This part concerns KBrO3 (R3m). Using HSE06 calculations in the unnamed code, I search for the thickness of a film with (11-20) faces at which its minimum direct gap is 5.628 eV, give or take 0.020 eV. The starting point was a set of structures relaxed earlier with PBE. My runs are restricted to 9.1, 12.1, 15.1 and 18.1 Å.

I started at 9.1 Å, which gives 5.904 eV. Since the first value, taken at one end of the available settings, was too high, the remaining candidates all lie on a single side. Next comes 15.1 Å, and it gives 5.639 eV. With that, the target of 5.628 eV is met within the tolerance, after two runs in total.